### Looking for a target surface energy among films with (101) faces that contain oxygen

So we have 12 films with (101) faces that contain oxygen to pick from. Target surface energy: 0.796 J/m², tolerance 0.030 J/m². Calculations are SevenNet-l3i5 in SevenNet 0.13.0, one crystal at a time.

First, the mean nearest-neighbour distance of each candidate. These come from earlier calculations.

| candidate | crystal structure | film | mean nearest-neighbour distance (Å) |
|---|---|---|---|
| Bi2TeO2(101) | I4/mmm | 3.8 Å | 2.368 |
| CuO(101) | P4_2/mmc | 10.1 Å | 1.891 |
| Bi2SeO2(101) | I4/mmm | 3.7 Å | 2.319 |
| La2TeO2(101) | I4/mmm | 7.9 Å | 2.500 |
| Nd2SbO2(101) | I4/mmm | 3.8 Å | 2.432 |
| MgTaNbO6(101) | P-42_1m | 8.4 Å | 1.922 |
| Ca3Cu2Cl2O4(101) | I4/mmm | 3.8 Å | 2.213 |
| HfTaO4(101) | P4/mmm | 5.8 Å | 2.108 |
| HfO2(101) | P4_2/nmc | 5.8 Å | 2.062 |
| SnO2(101) | rutile | 5.3 Å | 2.020 |
| TiO2(101) | P4_2/mnm | 5.0 Å | 1.809 |
| Ba3In2O6(101) | I4/mmm | 4.1 Å | 2.264 |

Earlier results on films with (101) faces that contain oxygen tell us something. Mean nearest-neighbour distances and surface energies mostly move in opposite directions there. A larger mean nearest-neighbour distance points to a lower surface energy. That guides the search.

The first run is Nd2SbO2(101), and it gives 0.688 J/m². That's below the target. We go for a smaller mean nearest-neighbour distance: Bi2TeO2(101), with 2.368 Å. Result: 0.310 J/m². That's the wrong way for Bi2TeO2(101), even though the rule of thumb said otherwise. So the mean nearest-neighbour distance isn't everything. The search goes on. To raise the value, a candidate with a smaller mean nearest-neighbour distance was selected. SnO2(101), with 2.020 Å, gave 1.299 J/m². A linear estimate from the last two results says: mean nearest-neighbour distance near 2.197 Å. The nearest candidate left is Ca3Cu2Cl2O4(101), with 2.213 Å. Result: 0.670 J/m². From the last two points, a straight line gives a mean nearest-neighbour distance of roughly 2.174 Å. HfTaO4(101) is closest among the rest, at 2.108 Å. We get 0.800 J/m². This crystal fits. The search ends here.